To establish the thickness of a film with (110) faces at which the electron affinity of YScN2 (P4/mmm) equaled 2.590 eV to within 0.020 eV, a series of HSE06 calculations was run in VASP. All calculations used structures previously relaxed with PBEsol. Only the settings 4.7, 7, 9.4 and 11.7 Å were available for the calculations.

The search began at 4.7 Å, which gave 1.927 eV. An extreme setting was used first, and its result was too low. This left settings on one side only. Of these, 9.4 Å was calculated next, with a result of 2.602 eV. The result was accordingly accepted as matching the target of 2.590 eV, and the search was stopped.